At which share of In replaced by Ga does the lattice parameter a of In2AsP (Pmn2_1) come to 4.209 Å, within 0.020 Å? We answer this with PET-OMAD-S calculations in UPET. Only the settings 0, 25, 50, 75 and 100 % are available for runs.

We start at 25 % and obtain 4.127 Å. This falls short of the target. To learn the direction, we run at 75 % and get 3.985 Å.

Wrong direction. We switch to the other side, 0 %, and get 4.221 Å. This is within tolerance of the target, so the search ends.